## Finding the pressure that gives AlNi (CsCl type) a chosen mean nearest-neighbour distance

Problem: find the pressure for which the calculated mean nearest-neighbour distance of AlNi (CsCl type) lies within 0.002 Å of 2.455 Å. Method: MEAM, in LAMMPS. Only the following settings are available for runs: 0, 2, 4 and 8 GPa.

The first run, at 0 GPa, gives 2.492 Å. At this stage the value is too high. Physics helps with the next step: pressure usually brings the atoms closer together. We therefore choose 4 GPa, which gives 2.472 Å. If the value changes linearly, the target lies at about 7.4 GPa. So we take 8 GPa, the nearest setting, and find 2.454 Å. The value falls within the tolerance, so no further runs are needed. In all, the search took three runs.